**Target bulk modulus for Cu3Pt (Cu3Au type): search over the pressure**

This page records a search for the pressure that gives Cu3Pt (Cu3Au type) a bulk modulus of 194.6 GPa, within 0.5 GPa. All runs were made with PET-OMAD-S in UPET. Runs may be carried out at 0, 1.5, 3 and 4.5 GPa, and at no other settings.

A first run at 0 GPa gives 184.6 GPa. Too low a value was returned by the first run, made at an extreme setting. This left settings on a single side, of which 3 GPa was taken next. It gave 191.9 GPa.

From a straight line through the last two results, the target is expected near 4.1 GPa. The run is made at 4.5 GPa and gives 194.6 GPa. 194.6 GPa at 4.5 GPa is within the tolerance, so the target is met.

All runs described above are listed in the table below, in the order in which they were carried out.

```
pressure (GPa)  bulk modulus (GPa)
0                            184.6
3                            191.9
4.5                          194.6
```